We search 14 crystals that contain germanium for a mean nearest-neighbour distance of 1.591 Å within 0.040 Å, calculating each candidate separately with SevenNet-0 in SevenNet. The following table gives the known mean atomic mass for all candidates.

```
candidate    structure  mean atomic mass (u)
Mg4HfGeO8         P3m1                    34
Ge3Sn3N8            Cc                    49
Sr4GeSnO8         C2/m                    48
MoSiGe            I4mm                    66
Ba2Si3Ge          Imm2                    72
Co2NiGe6         P-3m1                    68
Co2Pd2Si3Ge         Pm                    61
Ge4Te3Se         Pm-3m                    94
ZrHfSiGeO8        Imm2                    42
GeC5              P3m1                    22
TiNiSiGe        Pmn2_1                    52
SiGeO4          I4_1md                    27
MnNi2Ge        Heusler                    61
Si3Ge             P2/m                    39
```

This trend holds for crystals that contain germanium in earlier results: as the mean atomic mass gets higher, the mean nearest-neighbour distance mostly gets larger. It guides which candidate comes next. First, we calculate Ba2Si3Ge and obtain 2.711 Å. Since the value is too high, we move to a lower mean atomic mass and calculate GeC5 (22 u), which yields 1.612 Å. With this result inside the tolerance, the search is complete.